Among 14 crystals of space group R-3m, we look for a Young's modulus of 97.9 GPa, within 4.0 GPa. Calculations with PBE in VASP handle one candidate at a time. The following table shows the mean nearest-neighbour distance of each candidate. These values come from earlier calculations.

| candidate | mean nearest-neighbour distance (Å) |
|---|---|
| CsRbF2 | 2.937 |
| NaInF4 | 2.209 |
| RbNbN2 | 2.333 |
| CsRbBr2 | 3.573 |
| CsRbCl2 | 3.413 |
| Pb2SeS | 3.037 |
| Zr2Si | 2.629 |
| Cs2Rb2PI | 3.562 |
| KSbS2 | 2.904 |
| TiZn | 2.802 |
| NaBiF4 | 2.367 |
| Ge2TeSe | 2.889 |
| Cs2Rb2PCl | 3.475 |
| LiTlF4 | 2.072 |

The choice of candidates draws on a trend seen in crystals of space group R-3m. There, a larger mean nearest-neighbour distance mostly goes with a lower Young's modulus. The first candidate is CsRbBr2. Its Young's modulus comes out at 14.5 GPa. This is below the target. A candidate with a smaller mean nearest-neighbour distance should help, and TiZn has one, at 2.802 Å. Its result is 111.0 GPa. A straight line through the last two results puts the target at a mean nearest-neighbour distance of about 2.907 Å. Of the candidates left, KSbS2 comes nearest, at 2.904 Å. It gives 60.0 GPa. Drawing a straight line through the last two results suggests a mean nearest-neighbour distance of about 2.828 Å. Next is Ge2TeSe, which comes nearest with 2.889 Å. It returns 100.0 GPa. That makes this crystal the answer. It took four runs to find it.